Screening films that contain lithium for their band gap

We look among 11 films that contain lithium for one with a band gap of 3.5 eV, within 0.1 eV. The band gap is calculated with PBE in the unnamed code, one candidate after another.

Earlier calculations provide the mean nearest-neighbour distance of every candidate. These values are collected in the following table.

```
candidate,crystal structure,film,mean nearest-neighbour distance (Å)
LiNbO3(10-11),R-3,8.7 Å,1.89
Li3Cu3Sb2(100),–,"9 Å, Li at the surface",2.60
Li2PtSb(110),F-43m,18.0 Å,2.67
Li2S(110),antifluorite,8.1 Å,2.40
Li2AgGe(0001),R-3m,14.4 Å,2.60
Li2PdO2(010),Immm,5.7 Å,1.94
LiTiO2(100),I4_1/amd,10.2 Å,1.99
Li2AuP(0001),P6_3/mmc,7.8 Å,2.51
LiSiNO(100),Pca2_1,7.9 Å,1.70
Ca4LiGaAs4(010),Cm,8.5 Å,2.64
LiGaTe2(11-20),R3m,15.4 Å,2.60
```

We know from earlier results that, within films that contain lithium, a larger mean nearest-neighbour distance usually comes with a smaller band gap, and we let this guide the choice. Our first calculation is for Li2PdO2(010), and the result is 1.1 eV. Since the value is too low, we choose LiSiNO(100), which has a smaller mean nearest-neighbour distance of 1.70 Å. The calculation yields 3.5 eV. This value lies within the tolerance of the target, so this crystal is the one we were looking for.